**Films that contain tungsten: screening for a given surface energy**

I looked for a crystal among 12 films that contain tungsten with a surface energy of 2.83 J/m², give or take 0.10 J/m². Each candidate was calculated in turn with PBE in VASP.

The table below gives the mean nearest-neighbour distance of each candidate, taken from earlier calculations.

```
candidate     crystal structure    film  mean nearest-neighbour distance (Å)
NbW2(010)                  Fmmm   4.6 Å                                2.637
HfWO4(010)                 Cmmm   7.0 Å                                1.980
Co3W(0001)             P6_3/mmc   4.1 Å                                2.390
W2MoSi6(001)               Immm  19.4 Å                                2.591
NbWMo(100)                 Fmm2   8.0 Å                                2.599
TaW(010)                   Imma   4.6 Å                                2.650
Li4WO4(101)                I4/m   5.9 Å                                1.916
Pt3W(100)                I4/mmm   5.9 Å                                2.705
Nb2WCN2(010)               Amm2  13.3 Å                                2.178
CaWO4(001)               I4_1/a  11.5 Å                                1.908
W2Si3Ge(010)               Amm2   9.2 Å                                2.541
TaWMo(110)                 Fmm2   5.3 Å                                2.561
```

I chose the next candidate using a trend from earlier results for films that contain tungsten: where the mean nearest-neighbour distance is larger, the surface energy is mostly higher as well.

1. First candidate: W2Si3Ge(010), with 2.05 J/m².
2. That is too low, so next is a crystal with a larger mean nearest-neighbour distance: TaW(010), with 2.650 Å. It gives 2.81 J/m².

This crystal is the match, and the search is finished after two runs.